## Tuning the mean nearest-neighbour distance of AlGaAsP (Pmm2) by biaxial strain in the (010) plane

The biaxial strain in the (010) plane giving a mean nearest-neighbour distance of 2.4238 Å ± 0.0030 Å for AlGaAsP (Pmm2) is sought. Runs are made with r2SCAN in the unnamed plane-wave code. Runs are possible only at the following settings: -2.4, -1.2, 0, +1.2 and +2.4 %.

Run 1, at 0 %: 2.4026 Å.

The value so far is too low. Since stretching a crystal usually moves its atoms apart, the next setting was taken on the side this indicates: +2.4 %, which gave 2.4223 Å.

The value is within the tolerance, and the search was stopped here, after two runs.